The question: which of 12 crystals that contain lanthanum has a minimum direct gap of 2.6 eV, within 0.1 eV? The minimum direct gap is calculated with r2SCAN in VASP 6.6.1, for one candidate at a time. Earlier calculations give the mean nearest-neighbour distance of each candidate. They are listed below.

```json
[
  {"candidate": "La2ScAlO6 (I4/m)", "mean nearest-neighbour distance (Å)": 2.04},
  {"candidate": "LaLuAl2O6 (P4/mmm)", "mean nearest-neighbour distance (Å)": 2.00},
  {"candidate": "LaAl2Bi5O12 (Cm)", "mean nearest-neighbour distance (Å)": 2.01},
  {"candidate": "La2TeO2 (I4/mmm)", "mean nearest-neighbour distance (Å)": 2.63},
  {"candidate": "LaScO3 (C2/m)", "mean nearest-neighbour distance (Å)": 2.11},
  {"candidate": "NaLaHfTiO6 (F-43m)", "mean nearest-neighbour distance (Å)": 2.12},
  {"candidate": "NaLi2LaP2 (P-3m1)", "mean nearest-neighbour distance (Å)": 2.69},
  {"candidate": "LaSn2BiO6 (R-3)", "mean nearest-neighbour distance (Å)": 2.18},
  {"candidate": "LaYO3 (C2/m)", "mean nearest-neighbour distance (Å)": 2.30},
  {"candidate": "LaYO3 (P-6m2)", "mean nearest-neighbour distance (Å)": 2.34},
  {"candidate": "LaN (wurtzite)", "mean nearest-neighbour distance (Å)": 2.44},
  {"candidate": "KLaO2 (P6_3/mmc)", "mean nearest-neighbour distance (Å)": 2.46}
]
```

We use a rule from earlier results for crystals that contain lanthanum. A larger mean nearest-neighbour distance usually comes with a smaller minimum direct gap. This guides the choice.

We begin with LaScO3. It gives 3.6 eV. A larger mean nearest-neighbour distance should bring the value down. So we try LaYO3 (P-6m2), at 2.34 Å. The result is 2.6 eV. That is the crystal we wanted. It took two runs.